Setting the transverse strain of TiTaC2 (P2/m) by strain along [001] under uniaxial stress

I ran PBEsol in Quantum ESPRESSO 7.5 to find the strain along [001] under uniaxial stress at which TiTaC2 (P2/m) reaches a transverse strain of -0.24 %. The tolerance was 0.03 %. The runs are limited to -1.5, -0.75, +0.75 and +1.5 %.

I started at +1.5 %. That gives -0.34 %.
Right now the value is too low. Since a crystal that is stretched in one direction usually shrinks across it, I moved to -0.75 %. The value there is 0.18 %.
The linear estimate from the last two runs is about +1.07 %. I used +0.75 %, the closest setting, and got -0.17 %.
Between the neighbouring settings +0.75 % and +1.5 %, the result passes through -0.24 %. Neither of them lands within the tolerance, though. +0.75 % comes closest, with -0.17 %. If the result changed linearly between them, the target would sit at roughly +1.06 %.